The question here is at which strain along [001] under uniaxial stress the volume per atom of Al2Cu (I4/mcm) reaches 14.38 Å³, within 0.01 Å³. I answered it with PBEsol calculations in VASP. Only a fixed set of settings could be run, namely -1.2, 0, +1.2 and +2.4 %.

The starting point was 0 %, where the value came out as 14.48 Å³. The last result was too high, and because stretching a crystal usually gives it more volume, the following run used -1.2 %. It returned 14.38 Å³. This falls within the tolerance, and the search was complete.